Finding the strain along [0001] under uniaxial stress at which HfTaN2 (P-6m2) reaches a given volume per atom

The target is a volume per atom of 11.14 Å³ for HfTaN2 (P-6m2), within 0.01 Å³, and the setting to find is the strain along [0001] under uniaxial stress. The runs used PBE in CP2K. We can only run the calculations at 0, +0.5, +1 and +1.5 %.

The first setting is 0 %. The result is 11.03 Å³. The value so far is too low. Since stretching a crystal usually gives it more volume, the next run was +1 %, which gave 11.10 Å³. A straight line through the last two runs reaches the target at about +1.57 %. The nearest available setting is +1.5 %, which gives 11.14 Å³. This meets the target of 11.14 Å³ within the tolerance, and the search stops after three runs.